The aim is to find, among 14 crystals that contain vanadium, a crystal whose density is 7.256 g/cm³ to within 0.300 g/cm³. Each candidate is calculated in turn with PET-OMat-S using UPET.

For all candidates the mean atomic mass is known in advance, as shown in the following table.

```
candidate  structure  mean atomic mass (u)
VFeO4           Cmcm                 28.46
HfV3          P4/mmm                 82.83
Nb2VSi6         C222                 45.03
V2MnCdO7          C2                 34.66
NaVSO2        P4/mmm                 27.60
Ba2VAlO6        Pmm2                 44.86
Ta2NbV2C5       Immm                 61.67
ScVO4       I4_1/amd                 26.65
ZrVCN         P4/mmm                 42.05
TaVCN         P4/mmm                 64.48
V2AlC       P6_3/mmc                 35.22
BaVSb2        I4/mmm                107.95
Hf2NbVO8        Cmm2                 52.40
Ta3Nb2VN6       P31m                 71.97
```

In earlier results for crystals that contain vanadium, those with a higher mean atomic mass have mostly had a higher density as well, and this guides the choice here.

The search begins with Ba2VAlO6, for which the density is 5.844 g/cm³. As the result lies below the target, the search continues with Ta2NbV2C5, where the mean atomic mass is higher at 61.67 u, and obtains 9.734 g/cm³. Drawing a straight line through the two most recent results suggests a mean atomic mass near 50.96 u, so the next candidate is Hf2NbVO8, with 52.40 u, which yields 7.135 g/cm³. Since this meets the target value 7.256 g/cm³, the search is finished.